# Adjusting biaxial strain in the (001) plane to set the density of Ta5NbC6 (Pmmm)

The aim was a density of 13.39 g/cm³ for Ta5NbC6 (Pmmm), with a tolerance of 0.03 g/cm³, reached by varying the biaxial strain in the (001) plane. All runs were done in the chgnet package at the CHGNet 0.3.0 level. Runs were available for -3, -1.5, 0, +1.5 and +3 %, and only for these.

The first run, at -1.5 %, gave 13.23 g/cm³. -3 % was run next and gave 13.39 g/cm³. It lay on the side indicated by physics, since stretching a crystal usually lowers its density and the value so far had been too low. The search ended here, since the result was within the tolerance.